## Tuning the minimum optical phonon frequency of Ti2SiGe (P2/m) by varying the biaxial strain in the (001) plane

The aim was a minimum optical phonon frequency of 111.8 cm⁻¹ for Ti2SiGe (P2/m), within 2.0 cm⁻¹, by varying the biaxial strain in the (001) plane. Calculations used PBEsol in VASP. Only -1.5, 0, +1.5 and +3 % are available as settings for the runs.

We started at +3 %. This gives 69.8 cm⁻¹.

The first run, at one end of the range of settings, gave a value below the target. All remaining settings lay on one side of it. We therefore ran +1.5 % next, which gave 85.0 cm⁻¹.

A straight line through the last two runs reaches the target at about -1.1 %. The nearest available setting is -1.5 %, which gives 112.9 cm⁻¹.

The search stops here, since the result matches 111.8 cm⁻¹ within the tolerance.